Which of 13 crystals that contain iridium has a maximum zone-centre phonon frequency without LO shift of 289.37 cm⁻¹, within 9.00 cm⁻¹? Candidates are calculated one at a time with MACE-MPA-0 in MACE.

Earlier calculations give the mean nearest-neighbour distance of each candidate:

\begin{tabular}{lrr}
\hline
candidate & structure & mean nearest-neighbour distance (Å) \\
\hline
FeIr7 & Fm-3m & 2.721 \\
TiTaIr4 & F-43m & 2.713 \\
Ir4SiGe3 & I4mm & 2.524 \\
TaIr2W & P4/mmm & 2.763 \\
Al4Ni2PtIr & Pmm2 & 2.515 \\
NiAgIr6 & P-6m2 & 2.690 \\
CuIr2P2I2 & F-43m & 2.392 \\
Sr2Ir2O5 & P4/mmm & 2.155 \\
Pt2Ir2Si3Ge & Pm & 2.436 \\
CoCuAgIr & P3m1 & 2.585 \\
NbAl2Ir & I-4m2 & 2.739 \\
FeNi2Ir & Pmm2 & 2.543 \\
Ir3Pb & Cu3Au type & 2.862 \\
\hline
\end{tabular}

Earlier results for crystals that contain iridium indicate that those with a larger mean nearest-neighbour distance mostly have a lower maximum zone-centre phonon frequency without LO shift, and the search uses this.

First, Pt2Ir2Si3Ge is calculated. Its maximum zone-centre phonon frequency without LO shift is 391.38 cm⁻¹. This is too high, so the next candidate has a larger mean nearest-neighbour distance: FeNi2Ir, with 2.543 Å. It gives 248.11 cm⁻¹. The linear estimate from the last two results is a mean nearest-neighbour distance of about 2.512 Å. The closest candidate left is Al4Ni2PtIr, at 2.515 Å, which gives 330.25 cm⁻¹. Too high. A candidate with a larger mean nearest-neighbour distance is next, Ir4SiGe3 (2.524 Å), which gives 292.89 cm⁻¹. With this crystal the target 289.37 cm⁻¹ is met, and the search ends after four runs.